Which strain along [001] under uniaxial stress gives LiGaO2 (P4/mmm) a maximum zone-centre phonon frequency without LO shift of 663 cm⁻¹, within 6 cm⁻¹? Runs with LDA in Quantum ESPRESSO 7.5 settle it. Runs can be done only at -1.6, -0.8, 0, +0.8 and +1.6 %.

The run at 0 % comes first and returns 693 cm⁻¹. Since one run cannot tell which way lowers the value, the next run is at -1.6 %, giving 751 cm⁻¹. From a straight line through the last two points, the target lies at about +0.83 %. At +0.8 %, the nearest available setting, the run gives 666 cm⁻¹. That meets the target 663 cm⁻¹ within the tolerance. Search complete after three runs.